## A crystal with a given transverse speed of sound among crystals of space group I-4

The task is to find, among 10 crystals of space group I-4, a crystal whose transverse speed of sound is 2.837 km/s within 0.050 km/s. Each candidate is calculated in turn with PET-OMAD-S, using UPET 0.3.1. Before the search, the mean nearest-neighbour distance of each candidate is known from previous calculations, as listed below.

| candidate | mean nearest-neighbour distance (Å) |
|---|---|
| ScAl2InN4 | 1.9587 |
| Cd2SiSnP4 | 2.3621 |
| Al2CuAgS4 | 2.2954 |
| ZnGa2S4 | 2.2910 |
| CuAgHgSnS4 | 2.3528 |
| NaSrLiGeS4 | 2.4156 |
| Ga2HgSe4 | 2.4565 |
| ZrZnCu2Se4 | 2.4196 |
| Li2AlInSe4 | 2.4547 |
| HfSnS4 | 2.3925 |

Earlier results for crystals of space group I-4 show that those with a larger mean nearest-neighbour distance mostly have a lower transverse speed of sound. This guides the choice of the next candidate.

For the first candidate, HfSnS4, the result is 1.319 km/s. Below the target: the next choice is ScAl2InN4, with a smaller mean nearest-neighbour distance of 1.9587 Å, giving 3.818 km/s. The result is too high. With a larger mean nearest-neighbour distance of 2.2910 Å, ZnGa2S4 is next and gives 2.814 km/s. That meets the tolerance. The search ends here after three runs.